The aim was a volume per atom of 27.860 Å³ for InSe (R3m), within 0.030 Å³, by adjusting the strain along [0001] under uniaxial stress. All runs were LDA calculations in CP2K 2026.2. I should mention that I'm limited to -3, -2, -1 and 0 %, and runs at any other setting aren't possible.

At 0 %, the starting point, the result was 28.205 Å³.

Because stretching a crystal usually gives it more volume, a value that is too high tells you which side of the range to search. I therefore went to -2 % and got 27.845 Å³.

That falls within the tolerance, so no further runs were needed.